We have 12 crystals of three elements. We want one with an effective electron mass of 0.264 mₑ, give or take 0.030 mₑ. Each candidate is calculated separately with rSCAN in GPAW 26.7.0. All structures had been relaxed in advance. That relaxation used PBE, a different method. We already know the band gap for every candidate from earlier calculations. Here they are.

```
candidate,band gap (eV)
CaPbF4 (P4/mmm),4.820
ZrHf3O8 (P-43m),4.810
HfGeO4 (Pmmm),1.466
Cs3KCl4 (Pm-3m),5.212
Tl3SbS3 (R3m),1.811
ZrGeO4 (P-4m2),1.348
TiSiO4 (Cmmm),1.480
Tl3SbO3 (R3m),1.471
ZnSiO3 (R32),3.674
Li4I3Cl (Pm-3m),4.878
InBN2 (P3m1),1.031
AlGaO3 (R-3),4.447
```

Here is a useful pattern from earlier results. Among crystals of three elements, the effective electron mass is mostly larger when the band gap is larger. This guides the search. Let us begin with Cs3KCl4. Its effective electron mass is 0.447 mₑ. The value lies above the target. The next candidate should have a smaller band gap. AlGaO3 has 4.447 eV, and it gives 0.326 mₑ. A straight line through the last two results puts the target at a band gap of about 4.055 eV. Of the remaining candidates, ZnSiO3 comes nearest (3.674 eV), and it gives 0.320 mₑ. This result is too high. So we pick a crystal with a smaller band gap. We choose TiSiO4, whose band gap is 1.480 eV. It gives 0.905 mₑ. With TiSiO4, we got further from the target. The rule of thumb did not work here. Other things besides the band gap matter. The search goes on. To bring the value down, we select InBN2, whose band gap of 1.031 eV is smaller, and obtain 0.181 mₑ. A linear estimate from the last two results places the target near a band gap of 1.082 eV. The closest remaining candidate is ZrGeO4, at 1.348 eV, giving 0.283 mₑ. This crystal is the one we wanted. The search ends after six runs.